Which of the crystals that contain indium has the wanted effective hole mass

The target is an effective hole mass of 0.611 mₑ, within 0.090 mₑ. There are 10 crystals that contain indium to choose from. Candidates are calculated one by one, using r2SCAN in VASP. The geometries were not relaxed in this step. They had been relaxed with PBEsol before. Each candidate's band gap comes from an earlier calculation. The table gathers these values.

| candidate | structure | band gap (eV) |
|---|---|---|
| In2PBr | Pmn2_1 | 1.2 |
| Al3In4As4P3 | R3m | 1.0 |
| Sc5Al2InN8 | I-4m2 | 2.9 |
| Y6AlInN8 | P-42m | 1.1 |
| AlGa4In2Sb7 | Imm2 | 0.4 |
| ScInO3 | Cm | 3.3 |
| AlGa2InSb4 | Pmm2 | 0.6 |
| AlIn2AsP2 | I-4m2 | 1.4 |
| YInN2 | P-4m2 | 0.9 |
| Sc2InBN4 | Cm | 1.2 |

Earlier results for crystals that contain indium show a trend. Those with a larger band gap mostly have a larger effective hole mass. This guides the choice.

The search begins with Sc2InBN4. The effective hole mass is 1.184 mₑ. The result is above the target. A crystal with a smaller band gap is needed. AlGa2InSb4 has a band gap of 0.6 eV, and it gives 0.096 mₑ. The last two results define a straight line. That line meets the target at a band gap near 0.9 eV. So YInN2 is next, at 0.9 eV. It yields 0.975 mₑ. The search ends here without a match. The results so far and the guiding rule place the wanted band gap between 0.6 eV and 0.9 eV. No untried candidate falls in that range. The closest result came from YInN2, with 0.975 mₑ.